## Selection among point defects in crystals that contain selenium by change in volume per atom

Here the aim was a change in volume per atom of 4.14 %, within 0.20 %, among 11 point defects in crystals that contain selenium. Each candidate was calculated in turn at the rVV10 level in the unnamed plane-wave code.

Values of the distance to the site's neighbours from earlier calculations are available for all candidates and are collected in the table below.

| candidate | crystal structure | defect | mean distance to neighbours (Å) |
|---|---|---|---|
| Ge8Se7S | Pm | I-doped, cell of 32 atoms | 3.053 |
| SnSe2 | CdI2 type | Lu-doped, cell of 27 atoms | 2.828 |
| HfSe2 | CdI2 type | Mo-doped, cell of 27 atoms | 2.655 |
| Ga8Se5S3 | P3m1 | Zn-doped, cell of 48 atoms | 2.418 |
| AlSe | P6_3mc | Br-doped, cell of 48 atoms | 2.697 |
| MoSe2 | P6_3/mmc | 25% La | 2.968 |
| WSe2 | P6_3/mmc | Ce-doped, cell of 24 atoms | 2.774 |
| Ga3InTeSe3 | P3m1 | Sb-doped, cell of 32 atoms | 2.652 |
| Zr2Sn2SeS7 | P3m1 | 14.3% Br | 2.828 |
| ZrSn3Se8 | P2/m | In-doped, cell of 36 atoms | 2.815 |
| TiMoSe2S2 | P3m1 | Cl-doped, cell of 24 atoms | 2.554 |

Guided by earlier results for point defects in crystals that contain selenium, candidates were chosen on the basis that a larger distance to the site's neighbours mostly goes with a larger change in volume per atom among them.

We began with Br-doped AlSe, whose change in volume per atom comes out as -0.06 %. Being too low, the value calls for a larger distance to the site's neighbours. For MoSe2 with 25% La, with 2.968 Å, the result is 9.01 %. Next, Ce-doped WSe2 was chosen for its smaller distance to the site's neighbours of 2.774 Å, since the previous value was too high. It yields 4.22 %. Accordingly, this is the crystal being sought, found after three runs.